At which biaxial strain in the (100) plane does the mean nearest-neighbour distance of PtIrW2 (Pmm2) equal 2.72 Å, within 0.01 Å? optB88-vdW calculations in SIESTA 5.4.2 are used to answer this. Runs are available at -2.25, -1.5, -0.75 and 0 % and at no intermediate or further settings.

Starting at −0.75 %, the calculated value is 2.75 Å. The result so far is too high. Since stretching a crystal usually moves its atoms apart, the next run used −2.25 %, which gave 2.72 Å. Since this is close enough to 2.72 Å, the search is complete.